At which biaxial strain in the (0001) plane the in-plane stress of BN (P-6m2) reaches 7.52 GPa, within 2.00 GPa, is determined below by a series of GFN1-xTB calculations in tblite. The available runs are restricted to the settings -1.6, -0.8, +0.8 and +1.6 %.

A first calculation at −0.8 % gives −8.98 GPa.

As the current value is too low and more stretching needs more tensile stress, the search moves to +0.8 %. The result there is 8.25 GPa.

With this result the target of 7.52 GPa is met within the tolerance, and the search ends.

An interpolation between the runs gives about +0.732 % for exactly 7.52 GPa.